Finding the pressure that gives LaAlO3 (cubic perovskite) a target minimum optical phonon frequency

At which pressure does the minimum optical phonon frequency of LaAlO3 (cubic perovskite) reach 169 cm⁻¹, within 2 cm⁻¹? We answer this with WC calculations in GPAW. Our choice is restricted to 0, 3, 6, 9 and 12 GPa, because these are the only settings at which a run can be done.

The first run, at 0 GPa, gives 150 cm⁻¹.

With the first run at one end of the range giving too low a value, the search can only continue toward the other end. The next step is 6 GPa, which yields 170 cm⁻¹.

That is within the tolerance, and the search ends here.